The aim here is to find the share of Rh replaced by Al at which ScRh3 (Cu3Au type) has a bulk modulus of 181.96 GPa, give or take 6.00 GPa. Each run uses PBEsol in VASP. The available settings are limited to 0, 33.3, 66.7, 83.3 and 100 %.

The first run, at 66.7 %, gives 127.66 GPa.

That is below the target, and a single run does not show which way to move, so a second run is made at 0 %. It gives 212.93 GPa.

A linear estimate from the last two runs points to about 24 %. The closest setting we can use is 33.3 %, and it gives 180.34 GPa.

This result is within tolerance, and the search is done.